# Screening crystals of space group I4_1/amd that contain oxygen for a given elastic constant C11

We search 9 crystals of space group I4_1/amd that contain oxygen for an elastic constant C11 of 142.9 GPa, within 9.0 GPa, calculating one candidate at a time with PET-OMAD-S in UPET.

The table lists the volume per atom of every candidate, taken from earlier calculations.

| candidate | volume per atom (Å³) |
|---|---|
| CaWO4 | 14.9 |
| LuAsO4 | 13.1 |
| BaCu2O2 | 16.1 |
| ZrSiO4 | 10.9 |
| CaCrO4 | 13.5 |
| InPO4 | 11.1 |
| SrCu2O2 | 14.2 |
| ZrO2 | 14.2 |
| ZrTiO4 | 12.2 |

For crystals of space group I4_1/amd that contain oxygen, previous calculations show a trend: as the volume per atom rises, the elastic constant C11 mostly falls. A larger volume per atom therefore suggests a lower elastic constant C11. The calculation for InPO4, the first candidate, gives 236.1 GPa. To lower the result, we choose ZrTiO4, whose volume per atom of 12.2 Å³ is larger. The calculation gives 328.1 GPa. The calculation for ZrTiO4 moved away from the target. The volume per atom is therefore not the only guide, but the search goes on. To lower the result, we choose CaWO4, whose volume per atom of 14.9 Å³ is larger. The calculation gives 147.9 GPa. Its value matches the target of 142.9 GPa within the tolerance, so this is the crystal the search looked for.